At which biaxial strain in the (001) plane does the density of GaIn2As3 (Imm2) come to 5.512 g/cm³, within 0.007 g/cm³? This question is answered here with PBE+D3(BJ) calculations in VASP. Only the settings -1, 0, +1 and +2 % were available for the runs.

At 0 %, the first calculation gives 5.458 g/cm³. Physics gives a clear hint here: stretching a crystal usually lowers its density. With the value too low, the next setting to try was −1 %, and it produced 5.511 g/cm³. This is close enough to the target of 5.512 g/cm³, so the search ended after two runs.